**Finding a crystal with a given maximum gap near the Fermi level among arsenic-doped crystals**

Task: find which of 10 arsenic-doped crystals had a maximum gap near the Fermi level of 0.64 eV, within 0.02 eV. The maximum gap near the Fermi level was calculated with PBE+D3(BJ) in the unnamed plane-wave code, one candidate at a time.

The table below records the change in volume per atom of the candidates, taken from earlier calculations.

```
candidate	crystal structure	defect	change in volume (%)
W2TeSe3	P3m1	As-doped, cell of 24 atoms	-1.40
ZrHfS4	P2/m	As-doped, +2% biaxial strain in the (100) plane, cell of 24 atoms	-1.32
WSe2	P6_3/mmc	As-doped, −0.5% biaxial strain in the (0001) plane, cell of 24 atoms	-1.12
W4SeS7	P3m1	As-doped, cell of 48 atoms	-0.30
InSbTe2S	R3m	As-doped, cell of 35 atoms	-1.42
Hf2Sn2Se3S5	Cm	As-doped, cell of 24 atoms	-1.56
Al2SeS	P-6m2	As-doped, cell of 72 atoms	0.01
MoSe2	R3m	As-doped, −0.75% biaxial strain in the (0001) plane, cell of 36 atoms	-1.85
Mo4TeSe4S3	Pm	As-doped, cell of 24 atoms	-1.16
MoSeS	R3m	As-doped, −3% biaxial strain in the (0001) plane, cell of 36 atoms	-1.51
```

Among arsenic-doped crystals, a larger change in volume per atom had mostly gone with a larger maximum gap near the Fermi level in earlier results. The search was steered by this. First candidate: As-doped ZrHfS4. Its maximum gap near the Fermi level came out as 0.43 eV. Below target, so the search went to As-doped WSe2, whose change in volume per atom of -1.12 % is larger. Result: 0.65 eV. That matched the target of 0.64 eV within the tolerance, and the search among crystals stopped here.